The question here is at which biaxial strain in the (001) plane the volume per atom of NbVO5 (Cm) reaches 12.83 Å³, within 0.02 Å³. We answer it with PBEsol calculations in SIESTA 5.4.2. The available settings are limited to -1.6, -0.8, 0, +0.8 and +1.6 %.

Starting at 0 %, the result is 12.94 Å³. Our current value is too high, and stretching a crystal usually gives it more volume. The search therefore moves to −0.8 %, which gives 12.84 Å³. The result falls within the tolerance, so the search is finished after two runs.